**Shortest interatomic distance of Co (hcp) as a function of pressure**

We seek the pressure at which Co (hcp) has a shortest interatomic distance of 2.451 Å, to within 0.002 Å. The shortest interatomic distance is calculated with PBE using the unnamed plane-wave code. Consider only -2, 0, 0.3, 0.7, 1.5, 3, 5, 7.5 and 10 GPa, since runs at any other setting are not possible here.

The run at 3 GPa returns 2.466 Å.

The current result is too high. It is known that pressure usually brings the atoms closer together. The search therefore moves to 7.5 GPa, which gives 2.451 Å.

The tolerance is satisfied, and the search is complete.